The aim is to find the biaxial strain in the (0001) plane that brings the density of ZrMoN2 (P-6m2) to 7.97 g/cm³, to within 0.02 g/cm³. Calculations use PBEsol in Quantum ESPRESSO. Any run has to use one of 0, +1, +2 and +3 %.

A first run at 0 % returns 8.22 g/cm³. The value so far is too high. Since stretching a crystal usually lowers its density, the next run uses +1 %, which gives 8.10 g/cm³.

From a straight line through the two latest results, the target should lie near +2.1 %. The closest setting, +2 %, gives 7.98 g/cm³. Since this falls within the tolerance, no further run is needed.